This entry searches 10 crystals that contain nitrogen for one whose elastic constant C33 is 203.4 GPa to within 20.0 GPa. Candidates are calculated one after another with PET-MAD-S 1.6, using UPET 0.3.1.

Earlier calculations have already provided the formation energy of every candidate, summarised in the table that follows.

| candidate | structure | formation energy (eV/atom) |
|---|---|---|
| ZnSnN2 | R3m | -0.0179 |
| Al6P5N | P31m | -0.7832 |
| Zr2MoCN2 | P3m1 | -1.2433 |
| HgSnN2 | R3m | 0.6481 |
| CaAg2IN | P4/mmm | -0.3270 |
| ZrHf3N4 | I4/mmm | -1.9284 |
| VN | WC type | -1.3933 |
| HfGaN2F | P-6m2 | -1.3874 |
| ScAlIn4As4N2 | P3m1 | -0.3743 |
| Zr2Nb2CN3 | R-3m | -1.3770 |

Earlier results for crystals that contain nitrogen point to a tendency for the elastic constant C33 to be lower when the formation energy is higher, and the search makes use of this.

First to be calculated is VN, which comes out at 830.4 GPa. To bring the result down, a crystal with a higher formation energy is needed, and HgSnN2, with a formation energy of 0.6481 eV/atom, gives 184.3 GPa. The result lies within the allowed deviation from the target, and this crystal ends the search.